The question is which of 12 gold-doped crystals that contain palladium has a change in volume per atom of 0.532 %, within 0.020 %. The change in volume per atom is calculated for one candidate at a time with PET-OMat-S in UPET 0.3.1. From earlier calculations, the distances to the site's neighbours of the candidates are as follows.

| candidate | crystal structure | defect | mean distance to neighbours (Å) |
|---|---|---|---|
| NiPd2PtSi2 | P-4m2 | Au-doped, cell of 24 atoms | 2.71 |
| CoPdSi4 | P4/mmm | Au-doped, cell of 24 atoms | 2.57 |
| LaCu4Pd | R3m | Au-doped, cell of 24 atoms | 2.86 |
| InPd3 | I4/mmm | Au-doped, cell of 32 atoms | 2.88 |
| PdPtSiGe | Pm | Au-doped, cell of 32 atoms | 2.78 |
| Ga5Pd | I4/mcm | Au-doped, cell of 24 atoms | 2.78 |
| PdIrGe | P4/nmm | Au-doped, cell of 24 atoms | 2.42 |
| Ti2Pd | I4/mmm | Au-doped, cell of 27 atoms | 2.78 |
| Zn2NiPd | Pmmm | Au-doped, cell of 32 atoms | 2.74 |
| PdPt3Si2 | C222 | Au-doped, cell of 24 atoms | 2.75 |
| Pd3Ru3Re2 | C2/m | Au-doped, cell of 32 atoms | 2.80 |
| PdAs2 | Pa-3 | Au-doped, cell of 24 atoms | 2.62 |

In earlier results for gold-doped crystals that contain palladium, the change in volume per atom is mostly smaller where the distance to the site's neighbours is larger. This is used to choose the next candidate.

The first candidate is Au-doped NiPd2PtSi2, with a change in volume per atom of 0.925 %. Too high. Next comes Au-doped LaCu4Pd, whose distance to the site's neighbours is larger, at 2.86 Å, and its result is 0.896 %. With the result too high, Au-doped InPd3 is chosen for its larger distance to the site's neighbours of 2.88 Å. It yields 0.526 %. With this result, the crystal sought has been found.